Runs with LDA in Quantum ESPRESSO 7.5 search for the thickness of a film with (110) faces that brings the mean nearest-neighbour distance of AlRu (CsCl type) to 2.539 Å, within 0.001 Å. Runs are possible only at 6.3, 8.4, 10.5 and 12.5 Å.

Run one: 12.5 Å, giving 2.548 Å. Already at an end of the range, the first run gave a value that is too high. That leaves settings on one side only. Next is 10.5 Å, which gives 2.545 Å. Right direction, too short a step. Moving on to 6.3 Å gives 2.539 Å. Here the search ends, since the result is within the tolerance.